# Solution: the pressure needed for a given density of SrGeO3 (R32)

At which pressure does the density of SrGeO3 (R32) reach 5.752 g/cm³, within 0.040 g/cm³? Calculations with MACE-MPA-0 in MACE answer this. The available settings are 0, 5, 10, 15 and 20 GPa, and no other values can be run.

We start at 0 GPa. The result is 5.211 g/cm³. It is known that pressure raises the density. Since the value so far is too low, this points the search toward 10 GPa, and that setting gives 5.595 g/cm³. A linear estimate based on the last two runs gives about 14.1 GPa. Running at the nearest setting, 15 GPa, yields 5.763 g/cm³. Since this value lies within the tolerance, no further run is needed.